The aim is to find the strain along [100] under uniaxial stress at which the volume per atom of GeSnO4 (Cmmm) reaches 11.14 Å³, within 0.01 Å³. This is determined by a series of PBE calculations in VASP. Calculations are available only at the following settings: -0.8, 0, +0.8 and +1.6 %.

The initial setting is 0 %. This gives 11.16 Å³. The result up to this point is too high. Given that stretching a crystal usually gives it more volume, the setting -0.8 % is examined next. It gives 11.10 Å³. The settings -0.8 % and 0 % are neighbours, and the target of 11.14 Å³ lies between their results, but neither result is within the tolerance. The closer of the two is 0 %, with 11.16 Å³. A linear interpolation between them reaches the target at about -0.27 %.